At which pressure does SiO2 (Cc) attain a minimum direct gap of 6.595 eV, within 0.030 eV? r2SCAN calculations in VASP 6.6.1 address this. We considered exclusively the values 0, 3, 6 and 9 GPa.

The first run, at 0 GPa, gives 6.338 eV. Starting from the outermost setting produced a result that was too low. This leaves one side of the range, and 3 GPa is tried next, giving 6.592 eV. The result agrees with the target of 6.595 eV within the tolerance, and the search is complete.